# Density across crystals that contain tellurium: finding a crystal with a set value

Suppose a density of 4.03 g/cm³ is required, within 0.10 g/cm³. Which of 10 crystals that contain tellurium provides it? We calculate candidates one at a time, using VASP with PBE. We start from the mean atomic mass, which is known for all candidates:

| candidate | mean atomic mass (u) |
|---|---|
| Ba2AsTe (P-6m2) | 119 |
| WTe (zinc blende) | 156 |
| MgTe4 (R-3m) | 107 |
| NbMo3Te8 (P-3m1) | 117 |
| SbTeS (P4/mmm) | 94 |
| WTe3Cl2 (R-3m) | 106 |
| Pb4TeSe3 (P1) | 149 |
| Cd3Te5 (P-4m2) | 122 |
| Be5Te2 (R-3m) | 43 |
| MgCdTe3 (R-3m) | 104 |

Among crystals that contain tellurium, earlier results show that the density is mostly higher where the mean atomic mass is higher. This rule guides the search.

A first calculation on MgTe4 returns 5.31 g/cm³. To bring the value down, SbTeS is calculated (mean atomic mass 94 u, lower): 5.23 g/cm³. To bring the result down, the search picks a crystal with a lower mean atomic mass: Be5Te2 (43 u). It gives 4.01 g/cm³. The search ends with Be5Te2 at 4.01 g/cm³, after three runs.